Our target is a maximum zone-centre phonon frequency without LO shift of 669.9 cm⁻¹ for AlN (zinc blende), within 3.0 cm⁻¹, and the setting to vary is the biaxial strain in the (111) plane. Each run is a MACE-MPA-0+D3(BJ) calculation in MACE 0.3.16. The choice is limited, as the calculations can be carried out only at -2, -1, 0, +1 and +2 %.

At 0 %, the starting point, the result is 636.0 cm⁻¹. That is too low, and a single run does not show which way to go, so a second is made at +2 %. It gives 621.0 cm⁻¹. The step took us in the wrong direction. Going the other way, to -2 %, yields 671.8 cm⁻¹. That is within the tolerance, so the search stops here. If we interpolate between the runs, the setting for exactly 669.9 cm⁻¹ is about -1.89 %.